**Screening crystals that contain niobium for a target mean nearest-neighbour distance**

The aim is to find which of 15 crystals that contain niobium has a mean nearest-neighbour distance of 2.0839 Å, within 0.0200 Å. The mean nearest-neighbour distance is calculated with WC in Quantum ESPRESSO, one candidate at a time.

The table lists the known mean atomic mass of every candidate.

<table>
<tr><th>candidate</th><th>structure</th><th>mean atomic mass (u)</th></tr>
<tr><td>NbC</td><td>rock salt</td><td>52.5</td></tr>
<tr><td>KNb4O5F</td><td>P4/mmm</td><td>46.3</td></tr>
<tr><td>Cs2TaNbO6</td><td>Fm-3m</td><td>63.6</td></tr>
<tr><td>TaNb2</td><td>cubic Laves</td><td>122.3</td></tr>
<tr><td>TiNbC2</td><td>P4/mmm</td><td>41.2</td></tr>
<tr><td>NbTe</td><td>NiAs type</td><td>110.3</td></tr>
<tr><td>TaNb3C4</td><td>Pm-3m</td><td>63.5</td></tr>
<tr><td>NbMoSi4</td><td>P4/mmm</td><td>50.2</td></tr>
<tr><td>NbPd3</td><td>I4/mmm</td><td>103.0</td></tr>
<tr><td>SrNbO3</td><td>cubic perovskite</td><td>45.7</td></tr>
<tr><td>KNbO3</td><td>R3m</td><td>36.0</td></tr>
<tr><td>NbAg</td><td>P4/mmm</td><td>100.4</td></tr>
<tr><td>NbFeSb</td><td>half-Heusler</td><td>90.2</td></tr>
<tr><td>ZrNbPb2O6</td><td>P4/mmm</td><td>69.5</td></tr>
<tr><td>TaNbC2</td><td>P-6</td><td>74.5</td></tr>
</table>

For crystals that contain niobium, earlier results show mean atomic masses and mean nearest-neighbour distances rising together in most cases, and the choice of candidates follows this.

The first candidate is KNb4O5F, with a mean nearest-neighbour distance of 2.1638 Å. This is too high, so a crystal with a lower mean atomic mass is next: KNbO3, at 36.0 u. It gives 2.0741 Å. This crystal satisfies the target within tolerance and is the one sought.